### Finding a match for a given maximum atomic spin moment in crystals of space group P6/mmm that contain iron

This memo tracks a search over 8 crystals of space group P6/mmm that contain iron. Target maximum atomic spin moment: 2.62 μB, within 0.03 μB. Runs use r2SCAN in VASP 6.6.1, one crystal at a time. Density of states near the Fermi level for each candidate, known from earlier calculations:

```
candidate,DOS within 0.2 eV of the Fermi level (states/eV per atom)
ScFe5,0.8
LaFe5,0.9
ScFe3B2,0.5
FeSn,0.5
FeSi,0.6
ThFe2H2,0.5
FeSb,0.6
FeGe,0.5
```

Earlier results for crystals of space group P6/mmm that contain iron show that a higher density of states near the Fermi level mostly goes with a larger maximum atomic spin moment. This guides the choice.

Start: LaFe5, with a maximum atomic spin moment of 2.73 μB. The result is above target. We move to a lower density of states near the Fermi level and pick FeSi (0.6 states/eV per atom). Result: 1.63 μB. Too low. We choose ScFe5, with a higher density of states near the Fermi level of 0.8 states/eV per atom. It gives 2.61 μB. The target was 2.62 μB. This crystal meets it, so the search stops.